**Screening point defects in crystals that contain chlorine for a wanted defect formation energy**

The question for this entry: which of 12 point defects in crystals that contain chlorine has a defect formation energy of 4.101 eV, within 0.100 eV? We calculate the defect formation energy with PBE+D3(BJ) in VASP 6.6.1, one candidate at a time. Before starting, it helps to have the outward shift of the neighbours of each candidate at hand. These values come from earlier calculations:

| candidate | crystal structure | defect | mean outward shift of neighbours (Å) |
|---|---|---|---|
| HfNCl | R-3m | Cl vacancy, cell of 23 atoms | 0.001 |
| Nb3Cl8 | P-3m1 | Cl vacancy (site 4 of 4), cell of 43 atoms | 0.041 |
| ZrNCl | R-3m | Cl vacancy, cell of 23 atoms | −0.006 |
| Hf2BrN2Cl | R3m | Br vacancy, cell of 23 atoms | 0.003 |
| BiTeCl | P6_3mc | Bi-on-Te antisite, −1% biaxial strain in the (0001) plane, cell of 24 atoms | −0.028 |
| Cd2I3Cl | R-3m | Cl-on-I antisite, cell of 24 atoms | −0.042 |
| AlCl3 | C2/m | Cl vacancy (site 1 of 2), −1.5% biaxial strain in the (001) plane, cell of 31 atoms | −0.036 |
| Ag4I3Cl | P3m1 | Ag vacancy (site 1 of 4), cell of 31 atoms | −0.123 |
| MgCl2 | R-3m | Cl vacancy, cell of 35 atoms | −0.050 |
| TiCl3 | P6_3/mcm | Ti vacancy, cell of 23 atoms | 0.047 |
| Mg3Cl5F | P3m1 | F vacancy, cell of 35 atoms | 0.085 |
| NbS2Cl2 | C2/m | S vacancy (site 2 of 2), cell of 29 atoms | −0.865 |

A useful guide for point defects in crystals that contain chlorine: in earlier results, a larger outward shift of the neighbours mostly came with a higher defect formation energy. We choose candidates with this in mind.

We start with the Bi-on-Te antisite in BiTeCl, which gives 1.405 eV. Below target, so we go to the F vacancy in Mg3Cl5F, whose outward shift of the neighbours is larger at 0.085 Å. Result: 6.345 eV. Drawing a straight line through the last two points, we expect the target near an outward shift of the neighbours of 0.034 Å. So we take the Cl vacancy in Nb3Cl8 (0.041 Å) and get 4.172 eV. That is within the tolerance, so this is the crystal we were looking for.